Tuning the mean nearest-neighbour distance of BaBiO3 (C2/m) by strain along [001] under uniaxial stress

The question here is the strain along [001] under uniaxial stress at which the mean nearest-neighbour distance of BaBiO3 (C2/m) comes to 2.3155 Å, within 0.0008 Å. It is answered by calculations with MACE-MPA-0 in MACE. Calculations can be done at 0, +1.5, +3 and +4.5 % and at no other setting.

The search begins at 0 %, with a result of 2.2996 Å. It is known that stretching a crystal usually moves its atoms apart. With the current value too low, the search continues at +1.5 %, which yields 2.3051 Å. A straight line through the two latest results crosses the target near +4.3 %. The closest available setting is +4.5 %, and it yields 2.3159 Å. With this value the target of 2.3155 Å is met, and no further run is needed.